Which of these 9 crystals that contain silicon has a Debye temperature of 261.66 K, within 20.00 K? I calculated the Debye temperature one candidate at a time with PET-MAD-S 1.6 in UPET. Known mean atomic mass for all candidates:

| candidate | mean atomic mass (u) |
|---|---|
| TiWSiC (R3m) | 68 |
| Si3Ge5Sn4 (Cm) | 77 |
| FeSi (P2_13) | 42 |
| Ti2TaNbSi4 (Pmm2) | 60 |
| Hf4Si3Ge (P2/m) | 109 |
| Ti3WSi4 (Pmm2) | 55 |
| TiTa2Si2 (P4/mbm) | 93 |
| Si4SnC5 (I-4) | 29 |
| Mo2Si3C5 (Imm2) | 34 |

For crystals that contain silicon, previous results show the Debye temperature is mostly lower where the mean atomic mass is higher. We use this to pick the next candidate.

1. Ti3WSi4 goes first and comes out at 426.78 K.
2. That's too high, so next is a crystal with a higher mean atomic mass: Si3Ge5Sn4, at 77 u. It gives 283.41 K.
3. The result is above the target, so the next candidate should have a higher mean atomic mass. TiTa2Si2 has 93 u and comes out at 470.10 K.
4. With TiTa2Si2, the result moved off target despite its mean atomic mass. The search goes on. To bring the value down, Hf4Si3Ge (mean atomic mass 109 u, so higher) is tried: 265.08 K.

That is the one. Finished after four runs.